Using PBEsol in the unnamed code, I looked for the biaxial strain in the (001) plane at which the mean nearest-neighbour distance of Sr2NbRuO6 (I4/m) equals 2.112 Å to within 0.001 Å. Only the following settings could be computed: -1.5, -0.75, 0, +0.75 and +1.5 %.

I began with -0.75 %, which gives 2.100 Å. So far the value was too low. It is well established that stretching a crystal usually moves its atoms apart, so the next setting to try was 0 %, and it gave 2.109 Å.

The direction was right, the distance too short. At +1.5 %, further on, I get 2.120 Å. Drawing a straight line through the last two results, I expect the target near +0.41 %. I ran the closest available setting, +0.75 %, and got 2.114 Å. So the target of 2.112 Å cannot be hit with the settings on offer. It lies between the results for the neighbours 0 % and +0.75 %, neither within the tolerance. The best of the two is +0.75 %, with 2.114 Å. If the value changed in a straight line between them, it would reach the target at about +0.45 %.